**Finding a crystal with a given density among crystals that contain arsenic**

The aim of this search is to find which of 12 crystals that contain arsenic has a density of 3.3 g/cm³, within 0.2 g/cm³. The density is calculated with PBE in VASP 6.6.1 for one candidate at a time.

The following table gives the mean atomic mass of each candidate, which is known beforehand.

\begin{tabular}{lr}
\hline
candidate & mean atomic mass (u) \\
\hline
Pd4BiAs2PBr4 (P1) & 94.6 \\
Al5As4P (Imm2) & 46.6 \\
Fe2As (P-62m) & 62.2 \\
Cu4SnAs4 (P-43m) & 74.7 \\
CoPdAs (Pnma) & 80.1 \\
Bi5As3 (R3m) & 158.7 \\
Al3As2P (C222\_1) & 43.6 \\
Co2NiAuAs2 (P-62m) & 87.2 \\
GaInAsN (R3m) & 68.4 \\
Cu4Sn4AsP3 (P-43m) & 74.7 \\
Al6GaAs6P (Imm2) & 50.9 \\
In3As2N (Immm) & 84.7 \\
\hline
\end{tabular}

Among crystals that contain arsenic, earlier results show that those with a higher mean atomic mass mostly also have a higher density. This trend guided the choice of candidates. As a starting point, Fe2As is calculated, giving a density of 8.2 g/cm³. As this is above the target, the next candidate is Al3As2P, whose mean atomic mass of 43.6 u is lower. Its calculation yields 3.2 g/cm³. With this result the search is complete: this crystal is the one that was looked for, and it took two runs to find it.